### Which of the crystals of space group P2_1 has the minimum optical phonon frequency I want?

Using PET-OMat-S in UPET 0.3.1, I searched 13 crystals of space group P2_1 for a minimum optical phonon frequency of 75.37 cm⁻¹, within 4.00 cm⁻¹, one calculation at a time.

Earlier calculations already give the bulk modulus of each candidate, and I have collected them in the table below.

```
candidate	bulk modulus (GPa)
NbMnSn2	85
NaBiP2Se6	17
CrWO6	80
CoPdGe2	106
NiRuSi2	211
PdPtSiGe	95
CsBiP2Se6	10
Na5YSe2S2	22
Co2SbAsSe2	117
Re2SiGe	215
GaFe2P	153
CoMoGe2	158
HfMoO4	215
```

Earlier results offer a useful hint for crystals of space group P2_1. Those with a higher bulk modulus mostly also have a higher minimum optical phonon frequency, so I chose with that in mind.

I started with NiRuSi2, which gives 133.43 cm⁻¹. Since the value is too high, I chose PdPtSiGe, with a bulk modulus of 95 GPa, which is lower. The result is 52.54 cm⁻¹. A straight line through the last two results puts the target at a bulk modulus of about 128 GPa. Of the remaining candidates, Co2SbAsSe2 comes nearest (117 GPa), and it gives 103.84 cm⁻¹. Fitting a straight line to the last two results suggests a bulk modulus of about 105 GPa. The nearest remaining candidate, CoPdGe2 with 106 GPa, gives 75.24 cm⁻¹. The search ends with CoPdGe2, which gives 75.24 cm⁻¹, after four runs.